This section determines which biaxial strain in the (001) plane brings the minimum direct gap of SnSiO4 (Cmmm) to 2.28 eV within 0.01 eV, using WC in FLEUR. The geometries had been optimized with PBEsol prior to the calculations reported here. Calculations are available only at -1.5, -1, -0.5 and 0 %.

At 0 %, the starting point, the value is 2.12 eV. A value that is too low at the extreme setting of the range leaves only one direction open. The search continued with -0.5 % and obtained 2.20 eV.

From a linear estimate through the last two points, the target lies at about -1.00 %. The next run therefore uses -1 % and gives 2.28 eV. The result is close enough to 2.28 eV to lie within the tolerance, so the search stops here.